Calculations with PBEsol in Quantum ESPRESSO 7.5 are used to identify the share of Ca replaced by Mg that brings the mean nearest-neighbour distance of CaS (rock salt) to 2.820 Å, within 0.010 Å. The set of permitted settings comprises 0, 25, 50, 75 and 100 % and nothing beyond these.

An initial calculation at 75 % yields 2.659 Å. The value falls short of the target, but one run gives no indication of the direction to take. A second run at 50 % gives 2.717 Å.

The last two runs, joined by a straight line, indicate the target at roughly 6 %. The closest setting that can be used is 0 %, where the result is 2.816 Å. The target is thereby reached within the tolerance, and the search closes after three runs.